For SrRuO3 (cubic perovskite), which pressure gives a density of states near the Fermi level of 0.434 states/eV per atom within 0.004 states/eV per atom? Calculations with PBE in Quantum ESPRESSO answer this. The calculations cover 0, 3, 6 and 12 GPa. No other settings are available.

First run, at 0 GPa: 0.397 states/eV per atom. Too low on the first run, which used an end setting. The remaining settings all lie on one side. Next: 6 GPa. Result: 0.434 states/eV per atom. This falls within the tolerance, and the search is done.